Matching a chosen elastic constant C12 within a set of crystals that contain magnesium

The question here is which of 12 crystals that contain magnesium has an elastic constant C12 of 44.3 GPa, within 4.0 GPa. We calculate the elastic constant C12 one candidate at a time, with PBE in SIESTA. Earlier calculations give the mean nearest-neighbour distance of all candidates, collected in the following table.

\begin{tabular}{lrr}
\hline
candidate & structure & mean nearest-neighbour distance (Å) \\
\hline
Mg2SnO4 & spinel & 2.0466 \\
MgZn2CdO4 & P3m1 & 2.0195 \\
MgSe & rock salt & 2.7780 \\
Sr2MgWO6 & Fm-3m & 2.1247 \\
MgZnSe2 & R-3m & 2.7232 \\
MgRh2O4 & spinel & 2.0503 \\
MgSe & wurtzite & 2.6129 \\
MgGeN2 & R-3m & 2.1191 \\
Li3Mg & Fm-3m & 2.9685 \\
Mg3As2 & P-3m1 & 2.7051 \\
Mg4GeSn & P4/mmm & 2.8528 \\
MgZnSe2 & R3m & 2.5153 \\
\hline
\end{tabular}

The search draws on a trend seen in earlier results for crystals that contain magnesium: a larger mean nearest-neighbour distance mostly comes with a lower elastic constant C12. First up is Li3Mg. The calculation gives an elastic constant C12 of 18.5 GPa. That is too low, so we move to a crystal with a smaller mean nearest-neighbour distance: MgZnSe2 (R-3m), at 2.7232 Å. It gives 37.9 GPa. From the last two results, a linear estimate gives a mean nearest-neighbour distance of about 2.6423 Å. MgSe (wurtzite), at 2.6129 Å, is the closest remaining candidate, and the calculation gives 37.2 GPa. For MgSe (wurtzite), the value went the wrong way despite the rule of thumb. The mean nearest-neighbour distance does not tell the whole story. We need to go up, so we try MgZnSe2 (R3m), whose mean nearest-neighbour distance of 2.5153 Å is smaller. The calculation gives 42.9 GPa. Since the value is within the tolerance, this is the crystal the search was meant to find.